The runs below search 13 crystals of space group I-42m for one whose formation energy is -2.7487 eV/atom, allowing 0.1000 eV/atom either way. Each run covers one candidate and uses MACE-MPA-0 in MACE.

Listed below is the volume per atom for each candidate, known from calculations carried out earlier.

| candidate | volume per atom (Å³) |
|---|---|
| ZrHf2NbO8 | 11.377 |
| Ga4Fe2WMoGe4 | 15.620 |
| SrAl2SnO6 | 10.740 |
| In4As3P | 28.818 |
| YScAl2O6 | 9.949 |
| LuYAl2O6 | 10.113 |
| BaRu2PbO6 | 13.137 |
| LaLuSc2O6 | 12.802 |
| Pd4Se3O | 19.058 |
| KLaSn2O6 | 13.644 |
| ScAl2GaO6 | 9.598 |
| Zr2TiSnO8 | 11.420 |
| SiGe7 | 22.902 |

The choice of candidates is guided by earlier results for crystals of space group I-42m. In these, a larger volume per atom has mostly come with a higher formation energy.

1. The first candidate is BaRu2PbO6, and its formation energy comes out as -1.4611 eV/atom.
2. Too high, so the next choice is ScAl2GaO6, whose volume per atom is smaller (9.598 Å³). The result is -2.6833 eV/atom.

This is the crystal that was looked for, found after two runs.